Using PBEsol in VASP, we searched for the pressure at which the density of Sb (R-3m) came to 7.08 g/cm³, within 0.01 g/cm³. The only settings at which runs could be carried out were 0, 0.5, 1, 1.5 and 2 GPa.

A first run was made at 0 GPa. It gave 6.78 g/cm³. At this point the value was too low. From physics, pressure raises the density. Following this, 0.5 GPa was run next and gave 6.86 g/cm³.

From a straight line through the two most recent runs, the target lay at about 1.87 GPa. The next run was made at 2 GPa, the nearest available setting, and gave 7.07 g/cm³. Since this lay within the tolerance, no further runs were needed, and three runs had been made in total.